# Adjusting pressure to reach a set volume per atom in Ge2Sn2TeSe3 (P4/mmm)

This search looked for the pressure that brought the volume per atom of Ge2Sn2TeSe3 (P4/mmm) to 24.905 Å³, with a tolerance of 0.050 Å³, using PET-OMAD-S in UPET. Only the settings 0, 0.5, 1 and 2 GPa were available for the runs.

The search began at 0 GPa, which gave 25.177 Å³. The run left the value too high. As pressure lowers the volume per atom, the setting was moved to 0.5 GPa, and the result was 24.910 Å³. The target was reached at 0.5 GPa, with 24.910 Å³, after two runs.